# Minimum direct gap across crystals of space group C2/m: looking for a match

I want to find which of 12 crystals of space group C2/m has a minimum direct gap of 2.19 eV, within 0.10 eV. I calculate the minimum direct gap for one candidate at a time with r2SCAN in VASP 6.6.1. The formation energy for every candidate is known from previous runs. Here they are:

| candidate | formation energy (eV/atom) |
|---|---|
| La2LuAlO6 | -3.7028 |
| YSc4InN6 | -1.7661 |
| Mg3SnPb2Se6 | -0.9741 |
| Ta8Ag2O21 | -2.8104 |
| Sc4GeO8 | -3.3102 |
| Cd2GeSn2O8 | -1.5729 |
| Ba2CuAg3O4 | -1.3709 |
| Mg2C3 | 0.0341 |
| Mg2As2O7 | -2.0856 |
| Ta2O5 | -2.9581 |
| Sr2TaInO6 | -3.0025 |
| GaSbO4 | -1.7224 |

Previous results for crystals of space group C2/m link a higher formation energy with a smaller minimum direct gap in most cases, and I choose the next candidate with that in mind.

1. First run: Cd2GeSn2O8, with a minimum direct gap of 1.32 eV.
2. That is too low, so next is a crystal with a lower formation energy: Mg2As2O7, at -2.0856 eV/atom. It gives 4.17 eV.
3. Linear estimate: formation energy about -1.7294 eV/atom. Nearest remaining: GaSbO4, -1.7224 eV/atom. Result: 2.24 eV.

Close enough to 2.19 eV. This is the one.